# Tuning the mean nearest-neighbour distance of TlS (I4/mcm) by share of Tl replaced by Ga

To determine the share of Tl replaced by Ga that gives TlS (I4/mcm) a mean nearest-neighbour distance of 2.7612 Å (within 0.0040 Å), I performed calculations with r2SCAN in GPAW 26.7.0. The available data are limited to the settings 0, 25, 50, 75 and 100 %.

The first run, at 50 %, gives 2.5658 Å. The result falls short of the target. To learn which way to proceed, I ran a second calculation at 25 %, with the result 2.7541 Å. I continued in the same direction, to 0 %, since the previous step had not gone far enough. The result there is 2.7734 Å. Since the results for 0 % and 25 % enclose the target of 2.7612 Å and no setting lies between these two, the search cannot go further, although neither result is within the tolerance. A linear estimate puts the target at about 16 %. The best available setting is 25 %, with 2.7541 Å.